Finding the biaxial strain in the (001) plane that gives CoRuMo2Si2 (Pmmm) a chosen in-plane stress

This section searches for the biaxial strain in the (001) plane that brings the in-plane stress of CoRuMo2Si2 (Pmmm) to 5.137 GPa, to within 0.600 GPa, using PBE calculations in Quantum ESPRESSO. For this question the available settings are -2.4, -1.2, +1.2 and +2.4 %. No other values can be computed.

The first run, at +1.2 %, gives 3.336 GPa. Here the value is too low, and more stretching needs more tensile stress. This points to +2.4 % as the next setting, which yields 6.468 GPa. The search ends without a match. The target, 5.137 GPa, lies between the results of the neighbouring settings +1.2 % and +2.4 %, and both miss it by more than the tolerance. The nearest is +2.4 % at 6.468 GPa, and linear interpolation places the target near +1.9 %.